### Tuning of GaInSb2 (P-4m2) toward a target uniaxial stress by means of the strain along [110] under uniaxial stress

Calculations with SCAN, performed in VASP, are used to find the strain along [110] under uniaxial stress that brings the uniaxial stress of GaInSb2 (P-4m2) to 0.9 GPa within 0.1 GPa. The set of settings for which runs are possible is limited to -2, -1, +1 and +2 %.

At +1 %, a value of 0.4 GPa is obtained.

The last value was found to be too low. This points to the side of +2 %, because more stretching needs more tensile stress, and a value of 0.9 GPa was obtained with that setting.

The target value, 0.9 GPa, is thus reached within the tolerance, and the search was stopped.